## Search for a specified density in crystals of three elements

The aim is to find, among 12 crystals of three elements, one whose density equals 5.7 g/cm³ within 0.2 g/cm³. Candidates are calculated one at a time with vdW-DF-cx, using Quantum ESPRESSO. The table below gives the known mean atomic mass for every candidate.

| candidate | structure | mean atomic mass (u) |
|---|---|---|
| MgZnSe2 | R-3m | 62 |
| KTaO3 | cubic perovskite | 54 |
| WSeS | R3m | 98 |
| Zr3TiN4 | Pm-3m | 47 |
| InCd2Ag | F-43m | 112 |
| WMoN2 | P3m1 | 77 |
| HgPbTe2 | P3m1 | 166 |
| TiMo3N4 | Pm-3m | 49 |
| ZnSiN2 | R3m | 30 |
| ZrTiN2 | P4/mmm | 42 |
| NbNiS4 | P-6m2 | 47 |
| YNi2Si2 | I4/mmm | 52 |

Among crystals of three elements, a higher mean atomic mass mostly goes with a higher density, according to earlier results. The search uses this trend. As the first candidate, TiMo3N4 has a density of 8.3 g/cm³. This is above the target, so a crystal with a lower mean atomic mass is next: ZnSiN2, with 30 u. It gives 4.8 g/cm³. From the last two results, a linear estimate suggests a mean atomic mass of about 35 u. Among the remaining crystals, ZrTiN2 (42 u) is closest, and its value is 6.4 g/cm³. No untried candidate has a mean atomic mass in the interval from 30 u to 42 u, which is where the results and the search rule locate the wanted crystal. The search therefore stops here. The nearest result was that of ZrTiN2, 6.4 g/cm³.